The question is which of 12 crystals of space group Pmn2_1 that contain oxygen has a bulk modulus of 250.1 GPa within 8.0 GPa. To answer it, we calculate the bulk modulus with PBEsol in VASP, taking the candidates one by one. Earlier calculations provide the formation energy for each of the candidates, and we collect these values in the table that follows.

| candidate | formation energy (eV/atom) |
|---|---|
| MgZnO2 | -2.08 |
| TaSbO4 | -2.13 |
| BeCdO2 | -1.78 |
| RuSO | -0.81 |
| GaHO2 | -1.68 |
| PbSO4 | -1.54 |
| OsSnO | -0.18 |
| ZnBeO2 | -2.08 |
| TiWO4 | -2.53 |
| RbNaLi2O2 | -1.43 |
| HfSnO4 | -2.70 |
| TiSiO4 | -2.94 |

Earlier results for crystals of space group Pmn2_1 that contain oxygen show that those with a higher formation energy mostly have a lower bulk modulus, and this guides our choice among the candidates. For the first candidate, HfSnO4, the bulk modulus comes to 205.1 GPa. Since the value is too low, the search turns to a lower formation energy, choosing TiSiO4 (-2.94 eV/atom). It gives 248.1 GPa. This crystal thus meets the target of 250.1 GPa within the tolerance, and the search is complete after two runs.